**Matching a set formation energy within a group of crystals that contain ruthenium**

Which of 11 crystals that contain ruthenium has a formation energy of −0.27 eV/atom, within 0.04 eV/atom? The formation energy is calculated for one candidate at a time, with r2SCAN in VASP.

Earlier calculations give the mean nearest-neighbour distance of each candidate. The table below lists them.

\begin{tabular}{lrr}
\hline
candidate & structure & mean nearest-neighbour distance (Å) \\
\hline
Ti2RuMo2 & I4/mmm & 2.6632 \\
TaAlRhRu & P4mm & 2.6180 \\
TaNbRuW & F-43m & 2.7585 \\
ZrHfRu2N4 & P2/m & 2.1900 \\
Sr2TiRuO6 & P4/mmm & 2.1140 \\
NbCoIrRu & Pmmm & 2.6731 \\
TaCo2Ru & P4/mmm & 2.6181 \\
Ti2Ta2AlRu5 & Amm2 & 2.6419 \\
CoIrRuW & Pmmm & 2.6431 \\
Hf2AlRu3 & P-3m1 & 2.6562 \\
RuO2 & fluorite & 2.0797 \\
\hline
\end{tabular}

For crystals that contain ruthenium, earlier results link a larger mean nearest-neighbour distance with a higher formation energy in most cases. The choice of the next candidate followed this rule.

The search begins with Sr2TiRuO6, which gives −2.78 eV/atom. The result is too low. The next crystal, TaNbRuW, has a larger mean nearest-neighbour distance of 2.7585 Å. It yields −0.11 eV/atom. The last two results define a straight line. It reaches the target near a mean nearest-neighbour distance of 2.7199 Å. NbCoIrRu, with 2.6731 Å, is closest. It yields −0.30 eV/atom. This crystal is therefore the one sought.